Selecting one of the point defects in crystals that contain silicon by its maximum gap near the Fermi level

The search covers 10 point defects in crystals that contain silicon. The goal is a maximum gap near the Fermi level within 0.100 eV of 0.469 eV, computed with PBE in CP2K for one candidate after another. The table lists the change in volume per atom of each candidate, taken from earlier calculations.

```
candidate  crystal structure                                                              defect  change in volume (%)
HfPtSi          half-Heusler                                                              25% Co                 -3.52
Si2Ge                   P3m1                                          Ga-doped, cell of 24 atoms                  0.71
Si                      R-3m  P-doped, −2.4% biaxial strain in the (111) plane, cell of 32 atoms                 -0.03
SiGeO4                    C2                                          Cl-doped, cell of 36 atoms                  4.80
HfSiO4                 F-43m                                          Al-doped, cell of 24 atoms                  2.77
Si5Ge                  I-4m2                                           P-doped, cell of 30 atoms                 -0.73
Si3GeO8                 P2/m                                           B-doped, cell of 48 atoms                  0.87
Cd4SiSnO8              F-43m                                                            12.5% Al                 -3.07
SnSiO4                  P2_1                                          Ge-doped, cell of 36 atoms                 -2.22
Si3Ge3N8                  Pm                                          Ga-doped, cell of 28 atoms                  0.92
```

In earlier results on point defects in crystals that contain silicon, the maximum gap near the Fermi level was mostly larger for those with a larger change in volume per atom. This trend guides the choice.

1. Cl-doped SiGeO4 is calculated first and gives 3.789 eV.
2. To bring the value down, the next choice has a smaller change in volume per atom: Ga-doped Si2Ge, with 0.71 %, giving 0.400 eV.

This crystal is the one that was looked for, so the search ends after two runs.